Runs with PBEsol in the unnamed code are to find the thickness of a film with (010) faces at which the minimum direct gap of KCSN (Pbcm) is 4.335 eV, within 0.010 eV. Only 6.6, 9.9, 13.1 and 16.4 Å are available as settings.

First run at 9.9 Å: 4.221 eV.

The value is below target. One run does not show which way to go, so 16.4 Å is tried next, giving 4.136 eV.

Wrong way. Going to the other side, at 6.6 Å: 4.332 eV.

This lies within tolerance. No further runs are needed.

The runs are collected in the table below, earliest first.

| thickness (Å) | minimum direct gap (eV) |
|---|---|
| 9.9 | 4.221 |
| 16.4 | 4.136 |
| 6.6 | 4.332 |